## The electron affinity across films with (11-20) faces that contain germanium and the search for a match

Our target is an electron affinity of 3.20 eV, within 0.05 eV, among 13 films with (11-20) faces that contain germanium. Candidates are calculated one at a time with PBEsol in Quantum ESPRESSO.

Each candidate's band gap is already available from earlier calculations, and we list these values here.

| candidate | crystal structure | film | band gap (eV) |
|---|---|---|---|
| SiGe(11-20) | P3m1 | 5.9 Å, H-capped | 1.426 |
| Si2Ge3Sn(11-20) | P3m1 | 4.1 Å, H-capped | 1.936 |
| GeSnPbC(11-20) | P3m1 | 4.0 Å | 0.435 |
| HgGeSb2(11-20) | R3m | 4.5 Å | 0.429 |
| Si2GeSn(11-20) | P3m1 | 8.1 Å, H-capped | 1.299 |
| Ge3Sn(11-20) | R3m | 8.3 Å, H-capped | 0.707 |
| SiGe2Sn(11-20) | P3m1 | 8.2 Å, H-capped | 1.254 |
| Si5Ge(11-20) | P3m1 | 7.7 Å, H-capped | 1.106 |
| SrAlGeH(11-20) | P3m1 | 4.2 Å | 0.459 |
| Si3Ge(11-20) | P3m1 | 7.7 Å, H-capped | 1.590 |
| VGe2Sb(11-20) | R3m | 3.6 Å | 0.300 |
| InAgGe2O6(11-20) | R-3 | 10.4 Å | 1.227 |
| GeSnTeSe(11-20) | R3m | 4.2 Å | 0.777 |

Earlier results for films with (11-20) faces that contain germanium show that those with a larger band gap mostly have a smaller electron affinity, and we use this to guide the choice among them.

First in line is Ge3Sn(11-20). Its electron affinity is 3.74 eV.

The value lies above the target, so we move to InAgGe2O6(11-20), whose larger band gap of 1.227 eV should help. It gives 5.68 eV.

Against expectation, the value for InAgGe2O6(11-20) moved away from the target, so the band gap is only part of the picture. We continue nonetheless. Since the value is too high, the next candidate should have a larger band gap. We chose Si2Ge3Sn(11-20), with 1.936 eV, and found 3.02 eV.

To bring the result up, we pick a crystal with a smaller band gap, namely Si3Ge(11-20) (1.590 eV), and obtain 3.22 eV.

This meets the target of 3.20 eV within the tolerance, so the search ends with this crystal.